Task: find the pressure at which CoNi2WO6 (R3) has a change in volume per atom of -4.48 %, within 0.20 %. The runs use PBE in VASP 6.6.1. We can run the calculation at 2, 4, 6 and 8 GPa only.

At 6 GPa, the first run gives -3.49 %.

Too high, and one run gives no direction. A second run follows at 8 GPa. It gives -4.48 %.

This meets the target -4.48 %. No further runs are needed.